The question was which of 14 crystals that contain tellurium had a maximum zone-centre phonon frequency without LO shift of 154.86 cm⁻¹, within 8.00 cm⁻¹. The maximum zone-centre phonon frequency without LO shift was calculated for one candidate at a time with optB88-vdW in CP2K 2026.2. The following table lists the volume per atom of every candidate, as obtained in earlier calculations.

```
candidate          volume per atom (Å³)
Ti3Te5Se (R3)                    27.594
Hf3Te5Se (R3)                    30.931
LaTlTe2 (R-3m)                   38.658
InAuTe2 (I-42d)                  35.016
Cd4Te3S (Pm-3m)                  27.375
Pt2TeSe2S (P3m1)                 22.409
MoTeSe (P6_3mc)                  24.332
W2Te3Se (P3m1)                   25.638
NbTe2 (R3m)                      28.596
Ge2Sb2Te5 (P-3m1)                31.787
ReTeS (R3m)                      21.600
WTeS (P3m1)                      22.431
W3Te5Se (Cm)                     26.439
NbWTe4 (P-6m2)                   27.997
```

Earlier results for crystals that contain tellurium showed that those with a larger volume per atom mostly had a lower maximum zone-centre phonon frequency without LO shift, and this guided the choice of candidates. The search began with NbTe2, which gave 225.07 cm⁻¹. The result was too high, so a crystal with a larger volume per atom was taken next: Ge2Sb2Te5, whose volume per atom is 31.787 Å³. It gave 159.95 cm⁻¹. This crystal matched the target of 154.86 cm⁻¹, and the search was ended after two runs.